We want to find the biaxial strain in the (001) plane at which the minimum direct gap of Al2InN3 (Cmc2_1) reaches 1.970 eV, within 0.020 eV. To answer this, we run PBE calculations in VASP. The settings open to us are limited to -1.5, 0, +1.5 and +3 %, so only these can be considered.

A first run at 0 % gives a value of 2.161 eV. This is too high, and a single run does not tell us which way to go, so we make a second run at +3 %. It gives 1.776 eV. Fitting a straight line to the last two points, we expect the target at roughly +1.5 %. The closest available choice, +1.5 %, yields 1.965 eV. The result is within the tolerance of the target value, so no further runs are needed. In total the search took three runs.